For In6SbAs2P3 (P-4m2), the lattice parameter a depends on the pressure. The search seeks a lattice parameter a of 4.1418 Å, within 0.0070 Å. The calculations use VASP with PBEsol. Calculations are available only at 0, 2, 4, 6 and 8 GPa.

At 0 GPa, the first result is 4.2843 Å. The result so far was too high. Since pressure usually shortens the lattice parameters, the next run used 2 GPa. It gave 4.2394 Å.

By a linear estimate, the target lies at about 6.3 GPa. The run is made at 6 GPa, the nearest possible setting. It yields 4.1676 Å. A straight line through the last two runs reaches the target at about 7.4 GPa. The nearest available setting is 8 GPa. It gives 4.1370 Å. The value is within the tolerance of the target, so the search stopped.